**Finding the pressure that gives SmHfSi (I4/mmm) the wanted lattice parameter a**

Which pressure gives SmHfSi (I4/mmm) a lattice parameter a of 4.136 Å, within 0.003 Å? Calculations with MACE-MPA-0 in MACE will tell us. Our options for the calculation are 0, 2, 3 and 4 GPa. Any answer has to be one of these.

At 0 GPa, the first calculation comes out at 4.201 Å. We are too high at this point. The physics helps here: pressure usually shortens the lattice parameters. So we move to 3 GPa, and that gives 4.149 Å. A linear estimate from the last two runs points to about 3.8 GPa. Taking the nearest available setting, 4 GPa, we get 4.134 Å. That is within the tolerance, so we stop.